# Screening crystals of space group I-4m2 by band gap

This search asks which of 13 crystals of space group I-4m2 has a band gap of 0.70 eV to within 0.10 eV. Candidates are calculated one by one with rSCAN, using GPAW.

The known mean atomic mass of each candidate is given in the following table.

| candidate | mean atomic mass (u) |
|---|---|
| Al2InSbAs2 | 73 |
| AlB2As3 | 46 |
| Ga3AsP2 | 58 |
| AlIn2As3 | 80 |
| AlB2N3 | 15 |
| AlGa2SbAs2 | 73 |
| Al2InSbP2 | 59 |
| ZrHfO4 | 56 |
| ZrHfSe4 | 98 |
| Ga3Sb2As | 88 |
| AlGa2As3 | 65 |
| In3SbP2 | 88 |
| AlIn2N3 | 50 |

Earlier results for crystals of space group I-4m2 show that those with a higher mean atomic mass mostly have a smaller band gap. This guides the choice of candidates.

The first candidate is AlB2As3, and its band gap comes out as 0.89 eV. We need a lower value, so we choose AlIn2N3 with its higher mean atomic mass of 50 u. It gives 0.88 eV. Too high, so we pick a higher mean atomic mass. For ZrHfO4, with 56 u, we get 4.64 eV. This goes against the rule of thumb, since ZrHfO4 moved away from the target. The mean atomic mass is clearly not the only factor, and the search goes on. Since the value is too high, we move to ZrHfSe4, which has a higher mean atomic mass (98 u). The result is 0.29 eV. The result is below the target. Next is Ga3Sb2As, with a lower mean atomic mass of 88 u, which gives 0.33 eV. This is too low, so we go to a crystal with a lower mean atomic mass: AlIn2As3, whose mean atomic mass is 80 u. It gives 0.76 eV. This is the crystal we were after, which ends the search after six runs.